La2IrSn4 (Amm2): biaxial strain in the (010) plane required for a target volume per atom

The question is at which biaxial strain in the (010) plane the volume per atom of La2IrSn4 (Amm2) reaches 27.88 Å³, within 0.05 Å³. Calculations with PBEsol in CP2K answer it. Calculations are available only at 0, +1, +2 and +3 %.

The initial run at 0 % yields 27.26 Å³.

Since stretching a crystal usually gives it more volume and the present value is too low, +2 % is the natural next setting. It yields 27.88 Å³. The search thus ends after two runs, the target of 27.88 Å³ being met within the tolerance.